Which of 13 crystals that contain strontium had a transverse speed of sound of 3.55 km/s, to within 0.10 km/s, was determined by calculating one candidate at a time with r2SCAN in VASP. Earlier calculations had already given the mean nearest-neighbour distance of every candidate. These values were as follows.

| candidate | structure | mean nearest-neighbour distance (Å) |
|---|---|---|
| SrCuO2 | P4/mmm | 2.121 |
| Sr2NbAlO6 | Fm-3m | 2.087 |
| BaSrAgSbO6 | I-4 | 2.137 |
| BaSrPb4 | P2/m | 3.197 |
| SrPd2 | cubic Laves | 2.942 |
| SrCaTe2 | P4/mmm | 3.280 |
| SrGeO3 | cubic perovskite | 2.063 |
| Sr3As2 | Fdd2 | 3.083 |
| SrSiO3 | cubic perovskite | 1.983 |
| SrSi2 | I4_1/amd | 2.612 |
| SrHg | CsCl type | 3.437 |
| Sr3MgO4 | Pm-3m | 2.507 |
| SrGa2P2 | P6_3/mmc | 2.570 |

Since earlier results for crystals that contain strontium had mostly paired a larger mean nearest-neighbour distance with a lower transverse speed of sound, this relation was used to pick the next candidate. The first candidate, BaSrAgSbO6, gave a transverse speed of sound of 2.64 km/s. A result that low called for a smaller mean nearest-neighbour distance. The next candidate, SrSiO3, with a mean nearest-neighbour distance of 1.983 Å, gave 5.44 km/s. Following a straight line through the two latest results, the target lay at a mean nearest-neighbour distance of about 2.087 Å. Sr2NbAlO6, at 2.087 Å, was the nearest of those left and gave 4.62 km/s. A straight line through the last two results put the target at a mean nearest-neighbour distance of about 2.223 Å. Of the remaining candidates, SrCuO2 (2.121 Å) came nearest and gave 3.55 km/s. With this result, the crystal that had been sought was found after four runs.